Screening crystals of space group Imm2 that contain sulfur by formation energy

There are 14 candidates, all crystals of space group Imm2 that contain sulfur. The goal is a formation energy of −1.0094 eV/atom, with a tolerance of 0.0300 eV/atom. Calculations use LDA in GPAW, one crystal at a time. Earlier calculations give the mean nearest-neighbour distance of each candidate:

<table>
<tr><th>candidate</th><th>mean nearest-neighbour distance (Å)</th></tr>
<tr><td>Cd3HgTe3S</td><td>2.621</td></tr>
<tr><td>Pb4Se3S</td><td>2.887</td></tr>
<tr><td>Sc2GeTe3S</td><td>2.711</td></tr>
<tr><td>Na2Bi2Se3S</td><td>2.836</td></tr>
<tr><td>Ga2S3</td><td>2.251</td></tr>
<tr><td>MgZn2S3</td><td>2.310</td></tr>
<tr><td>ZnCd2Te2S</td><td>2.559</td></tr>
<tr><td>Zn2CdS3</td><td>2.320</td></tr>
<tr><td>Zn2BeS3</td><td>2.153</td></tr>
<tr><td>Ag2Bi2Se3S</td><td>2.743</td></tr>
<tr><td>Zn3SeS2</td><td>2.305</td></tr>
<tr><td>Zn2HgS3</td><td>2.324</td></tr>
<tr><td>Sc2GeTeS3</td><td>2.459</td></tr>
<tr><td>ZnCdHgS3</td><td>2.402</td></tr>
</table>

The choice is guided by earlier results for crystals of space group Imm2 that contain sulfur. There, a larger mean nearest-neighbour distance usually means a higher formation energy.

The search starts with Ag2Bi2Se3S. The result is −0.2039 eV/atom.

The result is too high. Next is Zn2BeS3, with a smaller mean nearest-neighbour distance (2.153 Å). It gives −0.9960 eV/atom.

This crystal fits the requirement. No further candidates are needed.